At which pressure does the effective electron mass of GeSe2 (I-42d) come to 0.38 mₑ, within 0.01 mₑ? r2SCAN calculations in the unnamed plane-wave code were used to find out. Only the settings 0, 2, 4, 6 and 8 GPa were available for runs.

The search started at 4 GPa, which gave 0.41 mₑ. This was too high. With only one run, the direction was not yet known, so a second run was made at 6 GPa. It gave 0.38 mₑ. The tolerance was met, and the search ended here.